The task is to find, among 9 crystals of space group R-3c, one with a formation energy within 0.09 eV/atom of -2.17 eV/atom. Each candidate requires a separate r2SCAN calculation in VASP. Values of mean atomic mass, already known for all candidates, are as follows.

```json
[
  {"candidate": "ZnSiO3", "mean atomic mass (u)": 28.3},
  {"candidate": "ZnCS3", "mean atomic mass (u)": 34.7},
  {"candidate": "Ag2F3", "mean atomic mass (u)": 54.5},
  {"candidate": "Cu5W", "mean atomic mass (u)": 83.6},
  {"candidate": "TlPbBr3", "mean atomic mass (u)": 130.3},
  {"candidate": "Sc2Se3", "mean atomic mass (u)": 65.4},
  {"candidate": "LaAgO3", "mean atomic mass (u)": 59.0},
  {"candidate": "CuAg2Sn3", "mean atomic mass (u)": 105.9},
  {"candidate": "TiBO3", "mean atomic mass (u)": 21.3}
]
```

Rule from earlier results, limited to crystals of space group R-3c: a higher mean atomic mass mostly goes with a higher formation energy. This rule guides the choice.

1. Run 1: LaAgO3, -1.93 eV/atom.
2. The result exceeds the target. The next candidate has a lower mean atomic mass: Ag2F3 (54.5 u), giving -1.22 eV/atom.
3. Deviation: the result for Ag2F3 lies further from the target, although its mean atomic mass suggested otherwise. The mean atomic mass is not decisive by itself. The search is continued. Since the value lies above the target, ZnSiO3 is chosen for its lower mean atomic mass of 28.3 u. It yields -2.15 eV/atom.

This crystal is the one sought, and the search ends after three runs.